The density of TiN (rock salt) is to be brought to 5.43 g/cm³, within 0.03 g/cm³, by choosing the share of Ti replaced by Cr. Each run is an r2SCAN calculation in the unnamed code. Restrict the search to 0, 25, 50, 75 and 100 %, since these are the only settings at which runs can be carried out.

Run 1 at 100 %: 5.99 g/cm³. The first run, at the outermost setting, gave a value that is too high. With that, the search can only move in one direction. Next comes 75 %, with a result of 5.89 g/cm³. Continuing in the same direction, at 25 % the result is 5.59 g/cm³. Right direction, but not far enough. The next run, at 0 %, gives 5.42 g/cm³. That lies within the tolerance, and the search is complete after four runs.